Goal: a minimum direct gap of 3.020 eV (within 0.006 eV) for H4C5 (P2_1/c), reached by changing the pressure. Calculations were done with rVV10 in VASP. The possible settings were 0, 0.5, 1 and 1.5 GPa, and runs were restricted to these.

We started at 1.5 GPa, which gave 2.900 eV.

After the first run at the end of the range gave too low a value, the only settings left were on one side of it. We ran 1 GPa next. The result was 2.937 eV.

Drawing a straight line through the last two results put the target near −0.12 GPa. The closest setting we could use was 0 GPa. It gave 3.022 eV.

The value was within the tolerance, so we stopped after three runs.